## How we picked a crystal by its volume per atom from crystals of space group R-3

Here the task was to find, among 11 crystals of space group R-3, a crystal with a volume per atom of 18.769 Å³ (tolerance 0.500 Å³). We worked through them one by one with PBEsol calculations in GPAW 26.7.0. This was the mean atomic mass we already knew for each candidate:

```
candidate  mean atomic mass (u)
La3Ni2                   106.82
Mo6SbSe8                  88.62
CaMgC2O6                  18.44
ScCu3Se3                  67.50
LiBiCl6                   53.58
Li6MoO6                   17.97
CaMgSi2O6                 21.65
LiNbS3                    39.21
CaMgGe2O6                 30.56
ZnPtF6                    46.81
NbAl10Co                  35.14
```

Earlier work on crystals of space group R-3 had shown that a higher mean atomic mass mostly meant a larger volume per atom, so we chose accordingly.

First up was LiBiCl6. Its volume per atom was 24.325 Å³. With the result above the target, we chose CaMgSi2O6, which had a lower mean atomic mass at 21.65 u, and got 11.262 Å³. The linear estimate from the last two results gave a mean atomic mass of about 40.00 u for the target. Nearest among the rest was LiNbS3, at 39.21 u, with a result of 18.988 Å³. This was the crystal we wanted, so we stopped there.